We look for the biaxial strain in the (0001) plane that brings the mean nearest-neighbour distance of Al2GaAs3 (P3m1) to 2.4240 Å, allowing a deviation of 0.0020 Å. Each run uses r2SCAN in GPAW. Calculations can only be carried out at the following settings: -2.4, -1.2, 0, +1.2 and +2.4 %.

At +2.4 %, the first calculation gives 2.4639 Å. The value so far is too high. Since stretching a crystal usually moves its atoms apart, the next setting to try is +1.2 %, which gives 2.4628 Å. The result improved without reaching the target. Continuing in the same direction to -1.2 % yields 2.4412 Å. From a straight line through the two latest points, the target should be near -3.1 %. At -2.4 %, the nearest possible setting, we get 2.4232 Å. This meets the target of 2.4240 Å within the tolerance, and the search ends.